The aim here is to find the strain along [11-20] under uniaxial stress at which Os (hcp) attains a Fermi velocity of 8.00 ×10⁵ m/s, to within 0.01 ×10⁵ m/s. The answer comes from calculations with PBE, run in Elk. Relaxation of the crystal structures preceded these calculations and was carried out with PBEsol. Within this study, a crystal can be computed at -2, -1, 0, +1 and +2 % only.

The search begins at 0 %, where the result is 7.96 ×10⁵ m/s.

Too low, then, though one run cannot tell which way to adjust. A second run at +1 % produces 7.92 ×10⁵ m/s.

Drawing a straight line through the last two points places the target near -1.0 %. The run is made at -1 %, the nearest possible setting, and returns 8.00 ×10⁵ m/s.

This meets the target within the tolerance, and three runs were needed in all.